Which of the crystals of four elements has the wanted formation energy

Which of 12 crystals of four elements has a formation energy of -0.65 eV/atom, within 0.10 eV/atom? To find out, the formation energy is calculated with LDA in VASP for one candidate at a time. We begin from the mean nearest-neighbour distance of the candidates, taken from earlier calculations and given in the table that follows.

<table>
<tr><th>candidate</th><th>structure</th><th>mean nearest-neighbour distance (Å)</th></tr>
<tr><td>TaAlGe2O8</td><td>I-4m2</td><td>1.773</td></tr>
<tr><td>NaLiZn3Te4</td><td>F-43m</td><td>2.640</td></tr>
<tr><td>ScZnGaO4</td><td>R3m</td><td>1.945</td></tr>
<tr><td>ZrTaSiGe</td><td>Pmm2</td><td>2.630</td></tr>
<tr><td>Mn2CrAlN</td><td>P4/mmm</td><td>2.001</td></tr>
<tr><td>Zn3Hg2Te4Se</td><td>Imm2</td><td>2.617</td></tr>
<tr><td>LaLuAl2O6</td><td>I-42m</td><td>1.972</td></tr>
<tr><td>ZnAu2SiSe4</td><td>I-4</td><td>2.385</td></tr>
<tr><td>K2SnAs2S6</td><td>P-3</td><td>2.449</td></tr>
<tr><td>Li2TaSbN4</td><td>C2/m</td><td>2.120</td></tr>
<tr><td>Cs2NaScF6</td><td>Fm-3m</td><td>2.242</td></tr>
<tr><td>AlCoTeSe</td><td>P3m1</td><td>2.507</td></tr>
</table>

For crystals of four elements, earlier results indicate that the formation energy is mostly higher where the mean nearest-neighbour distance is larger. The choice of candidates follows this trend.

Our first calculation is for ZrTaSiGe, and the result is -0.42 eV/atom.

Too high. Following the rule of thumb, we move to a smaller mean nearest-neighbour distance and calculate Zn3Hg2Te4Se (2.617 Å), which gives -0.30 eV/atom.

For Zn3Hg2Te4Se the value has moved the wrong way, although the mean nearest-neighbour distance suggested otherwise. This is a reminder that the mean nearest-neighbour distance is only a rough guide, and the search continues. We are above the target, so a crystal with a smaller mean nearest-neighbour distance comes next. For AlCoTeSe, with 2.507 Å, the value is -0.21 eV/atom.

Here the rule of thumb fails, since AlCoTeSe lies further from the target than before. Other factors besides the mean nearest-neighbour distance play a part, and the search continues. To bring the value down, the next candidate is K2SnAs2S6, with a smaller mean nearest-neighbour distance, namely 2.449 Å. Its result is -0.71 eV/atom.

With this value inside the tolerance, the search is complete after four runs, and this crystal is the one sought.